Finding a target density among crystals that contain nitrogen

Which of 12 crystals that contain nitrogen has a density of 4.498 g/cm³, within 0.100 g/cm³? I calculated the density with SevenNet-0+D3(BJ) in SevenNet 0.13.0, one candidate at a time.

For all candidates, the mean atomic mass was known beforehand. It is listed here.

```
candidate    structure  mean atomic mass (u)
Al2InN3             Pm                  35.1
Sc4InN5           Immm                  36.5
GaB5AsN5            P1                  22.4
Ba3ZnN2O        P4/mmm                  74.5
AlN        zinc blende                  20.5
Ge2N2O          Cmc2_1                  37.9
Sc3AlN4          P-43m                  27.2
BC2N              Pmm2                  12.2
YAlGaN3           I4mm                  37.9
Si2GeN4             Pm                  26.4
Si4SN4O             Cm                  21.6
TaNbN2            Imm2                  75.5
```

For crystals that contain nitrogen, earlier results indicate that a higher mean atomic mass mostly goes with a higher density, and I chose the candidates with this in mind. A first run for Ba3ZnN2O gives 5.609 g/cm³. That is too high, so I turned next to a crystal with a lower mean atomic mass: Ge2N2O, whose mean atomic mass is 37.9 u. It gives 4.540 g/cm³. This crystal meets the target of 4.498 g/cm³, and I ended the search here.